A search over the share of Pd replaced by Ni for a wanted volume per atom of La2Zn3Pd4Ge3 (P6/mmm)

For La2Zn3Pd4Ge3 (P6/mmm), the share of Pd replaced by Ni is to be found at which the volume per atom comes to 17.312 Å³ ± 0.090 Å³. Each setting is calculated with PBEsol in VASP. Within this protocol, a run can be made at each of 0, 25, 50, 75 and 100 %, and at no setting outside this list.

Starting at 50 %, the result is 17.071 Å³. The value lies below the target, and a single point does not tell the direction, so we try 0 % next and obtain 17.977 Å³. The last two runs, joined by a straight line, point to roughly 37 %. The closest setting that can be used is 25 %, and it yields 17.517 Å³. The target of 17.312 Å³ is bracketed by the neighbouring settings 25 % and 50 %, but it is reached by neither of them within the tolerance. The smaller deviation belongs to 25 %, with 17.517 Å³. Drawing a straight line between the two results, the target would lie at about 36 %.